Among 10 sheets that contain indium, I'm looking for one whose minimum direct gap comes to 1.646 eV, within 0.030 eV. Method: r2SCAN+D3(BJ) in VASP, one candidate per run. Here is the mean nearest-neighbour distance for each candidate, taken from earlier calculations.

```json
[
  {"candidate": "GaIn3Se4", "form": "single layer", "mean nearest-neighbour distance (Å)": 2.5714},
  {"candidate": "In2BiSbTe6", "form": "2 layers", "mean nearest-neighbour distance (Å)": 2.9677},
  {"candidate": "In3Se2S", "form": "single layer", "mean nearest-neighbour distance (Å)": 2.5935},
  {"candidate": "In6TeSe2S3", "form": "single layer", "mean nearest-neighbour distance (Å)": 2.5820},
  {"candidate": "In6Se5S", "form": "single layer", "mean nearest-neighbour distance (Å)": 2.6141},
  {"candidate": "In2SeS", "form": "parallel, S over In", "mean nearest-neighbour distance (Å)": 2.5834},
  {"candidate": "Ga2InSe3", "form": "single layer", "mean nearest-neighbour distance (Å)": 2.4997},
  {"candidate": "GaInSeS", "form": "parallel, Se over S", "mean nearest-neighbour distance (Å)": 2.4901},
  {"candidate": "GaInTeSe", "form": "2 layers", "mean nearest-neighbour distance (Å)": 2.6335},
  {"candidate": "In2Te5", "form": "single layer", "mean nearest-neighbour distance (Å)": 2.8121}
]
```

Past results on sheets that contain indium point one way. A larger mean nearest-neighbour distance usually comes with a smaller minimum direct gap, and that helps decide what to try.

The first run is for In2BiSbTe6: 0.432 eV.

Too low. Going to a smaller mean nearest-neighbour distance, I picked GaInTeSe (2.6335 Å), which gives 1.488 eV.

The last two results, joined by a straight line, point to a mean nearest-neighbour distance of about 2.5835 Å. Among the candidates left, In2SeS is nearest, with 2.5834 Å, and gives 1.657 eV.

This result fits, so this crystal is the answer and the search ends.